Going through crystals of space group P-43m for one with the wanted Young's modulus

We want a crystal with a Young's modulus of 17 GPa, within 4 GPa, from a list of 14 crystals of space group P-43m. Method: PET-OMAD-S, program: UPET 0.3.1, one candidate per run.

From earlier calculations we already know the volume per atom for every candidate. Here they are:

| candidate | volume per atom (Å³) |
|---|---|
| In4As3P | 27.521 |
| Y3ScNi4Bi4 | 21.246 |
| Mg4Ag3AuSb4 | 22.552 |
| Al3BP4 | 17.987 |
| Be4SeS3 | 14.822 |
| NaLi4Ag3S4 | 17.583 |
| Zn3HgSe4 | 23.842 |
| Ga4AsP3 | 20.724 |
| Na2Zn3Te4 | 29.577 |
| Ca4SiBr4 | 34.425 |
| Al3GaSb4 | 28.994 |
| Cu4I3Cl | 24.322 |
| Cu4BrCl3 | 19.258 |
| Y3GaN4 | 16.123 |

Earlier work on crystals of space group P-43m suggests a rule of thumb: where the volume per atom is larger, the Young's modulus is mostly lower. We follow it here. We started with Ga4AsP3. Its Young's modulus comes out at 105 GPa. Too high, so we chose Ca4SiBr4, with a larger volume per atom of 34.425 Å³. It gives 14 GPa. That matches 17 GPa within the tolerance, so this is our crystal.